The search looks among 10 crystals of four elements for one with an effective electron mass of 0.20 mₑ, within 0.01 mₑ. Each candidate is calculated in turn with PBEsol+D3(BJ) in GPAW. The band gap of every candidate is known from earlier calculations. It is listed in the following table.

```
candidate    structure  band gap (eV)
MgZn2SeS2         P3m1          1.846
CaZn2SeS2         P3m1          1.660
AlGaIn2O6           R3          2.142
AlInCu2O4         P2/m          1.125
Li2MgGeO4         C2/m          3.588
RbCaInP2         P-4m2          0.929
Zn2CdSeS2         P3m1          1.326
Li2Ga2TeSe3         C2          2.063
Ga3SbAsP          Pmm2          0.344
Li2CdGeO4         C2/m          2.039
```

For crystals of four elements, earlier results link a larger band gap with a larger effective electron mass in most cases. The choice of the next candidate followed this rule. The first calculation, for AlInCu2O4, gives 0.56 mₑ. This lies above the target. A smaller band gap is needed. Ga3SbAsP has 0.344 eV and gives 0.04 mₑ. By a linear estimate, the target lies at a band gap of about 0.584 eV. The nearest candidate left is RbCaInP2 (0.929 eV). It gives 0.21 mₑ. This crystal is therefore the one sought.